## Volume per atom of Ta5Ag3 (C2/m) as a function of biaxial strain in the (010) plane: locating a target value

Using LAMMPS with EAM, a series of runs is made to locate the biaxial strain in the (010) plane at which the volume per atom of Ta5Ag3 (C2/m) matches 18.087 Å³ to within 0.020 Å³. It should be borne in mind that the workflow permits runs at -0.8, 0, +0.8 and +1.6 % alone.

The first run, at 0 %, gives 18.241 Å³. It is known that stretching a crystal usually gives it more volume. With the present value too high, the search therefore moves to −0.8 %, which returns 18.089 Å³. The target is reached to within tolerance, and the search ends.